The runs below seek the strain along [010] under uniaxial stress at which GeSn3O8 (Immm) has a mean nearest-neighbour distance of 1.9564 Å, within 0.0010 Å. All of them were carried out with rigid-ion Morse in LAMMPS 22 Jul 2025. Calculations in this data set can be run only at -1.5, -0.75, 0, +0.75 and +1.5 %, and no intermediate settings are available.

The initial run is made at 0 % and gives 1.9607 Å. The value so far was too high, and since stretching a crystal usually moves its atoms apart, the search moved to -0.75 %, which gave 1.9562 Å.

As this lies within the tolerance of the target, the search ended at this point. The interpolated setting for exactly 1.9564 Å lies at about -0.717 %.